Reaching a chosen Poisson's ratio in Si3Ge (P3m1) by adjusting the strain along [0001] under uniaxial stress

The target is a Poisson's ratio of 0.2278 (within 0.0005) for Si3Ge (P3m1). Calculations with PBEsol in Quantum ESPRESSO 7.5 locate the required strain along [0001] under uniaxial stress. We considered exclusively the values -1.5, -1, -0.5 and 0 %.

We start at 0 % and obtain 0.2246.

Here the first setting, taken from one end of the range, gave too low a result. Consequently, the search moves to -0.5 %, which gives 0.2280.

Agreement with the target of 0.2278 is within the tolerance, which concludes the search after two runs.

Between the runs, interpolation puts exactly 0.2278 at approximately -0.471 %.